Finding the strain along [11-20] under uniaxial stress that gives MoSeS (R3m) a chosen effective hole mass

At which strain along [11-20] under uniaxial stress does the effective hole mass of MoSeS (R3m) reach 0.90 mₑ, within 0.01 mₑ? Calculations with rev-vdW-DF2 in CP2K 2026.2 answer this. The possible settings are -2, -1, 0, +1 and +2 %. Values between them were not calculated.

At 0 %, the first result is 0.84 mₑ. The result is too low. A second run at +2 % shows the direction. It gives 0.80 mₑ. The last two runs define a straight line. It meets the target at about -3.0 %. The next run is at -2 %, the nearest setting. The result is 0.90 mₑ. This is close enough to the target. The search took three runs in all.

The following table summarizes the runs. Their order is the order in which they were made.

<table>
<tr><th>strain (%)</th><th>hole mass (mₑ)</th></tr>
<tr><td>0</td><td>0.84</td></tr>
<tr><td>2</td><td>0.80</td></tr>
<tr><td>-2</td><td>0.90</td></tr>
</table>